This search looks for the biaxial strain in the (001) plane that brings the minimum direct gap of CsCaF3 (cubic perovskite) to 6.86 eV, to within 0.02 eV, using LDA in VASP. All values refer to crystal structures that were relaxed beforehand with PBEsol. Runs are available at -2, -1, 0, +1 and +2 % and at no other settings.

At 0 %, the opening run comes out at 6.98 eV. That is too high, but a single run does not reveal which way to go, so a second run follows at +2 %. It gives 6.77 eV. On a linear estimate, the target lies at about +1.1 %. The nearest setting that can be used is +1 %, and it gives 6.87 eV. That is within the tolerance, so the search ends there, after three runs.